Which of the 13 crystals of space group R-3 has a formation energy of -0.826 eV/atom, within 0.100 eV/atom, is found by calculating candidates in turn with r2SCAN in the unnamed plane-wave code. For each candidate, the mean nearest-neighbour distance is already available from previous calculations:

```json
[
  {"candidate": "CuAg5Sn6", "mean nearest-neighbour distance (Å)": 2.74},
  {"candidate": "ZrMoH2O6", "mean nearest-neighbour distance (Å)": 1.56},
  {"candidate": "MgHfO3", "mean nearest-neighbour distance (Å)": 2.03},
  {"candidate": "MnFeF6", "mean nearest-neighbour distance (Å)": 1.91},
  {"candidate": "ZrCdO3", "mean nearest-neighbour distance (Å)": 2.09},
  {"candidate": "MgTiSe3", "mean nearest-neighbour distance (Å)": 2.57},
  {"candidate": "V6Mo", "mean nearest-neighbour distance (Å)": 2.55},
  {"candidate": "MgGeS3", "mean nearest-neighbour distance (Å)": 2.42},
  {"candidate": "PdSnCl6", "mean nearest-neighbour distance (Å)": 2.48},
  {"candidate": "ZnSnO3", "mean nearest-neighbour distance (Å)": 2.03},
  {"candidate": "CuAg3Au2Sn6", "mean nearest-neighbour distance (Å)": 2.74},
  {"candidate": "La2MnNiO6", "mean nearest-neighbour distance (Å)": 2.02},
  {"candidate": "Li2NbSbO6", "mean nearest-neighbour distance (Å)": 1.97}
]
```

Among crystals of space group R-3, a larger mean nearest-neighbour distance has mostly gone with a higher formation energy in earlier results. The search uses this as a guide.

1. For CuAg5Sn6, the first candidate, the calculated formation energy is 0.093 eV/atom.
2. Too high. Next is a crystal with a smaller mean nearest-neighbour distance, namely PdSnCl6 (2.48 Å), which gives -0.807 eV/atom.

The tolerance is met, and the search ends with this crystal.